## Finding the number of layers that sets the band gap of GaSe (P6_3mc)

For GaSe (P6_3mc), the number of layers is varied until the band gap lies within 0.06 eV of 2.11 eV. The band gap at each setting is calculated with GLLB-SC in GPAW. Crystal structures were taken from earlier r2SCAN+D3(BJ) relaxations. Runs are available only at 1, 2, 3 and 4 layers.

The first run, at 2 layers, gives 2.60 eV.

The result is above the target. To learn the direction, a run at 3 layers follows, which gives 2.31 eV.

The step helped but did not suffice. At 4 layers, further along, the result is 2.13 eV.

The value falls inside the tolerance, and the search ends here.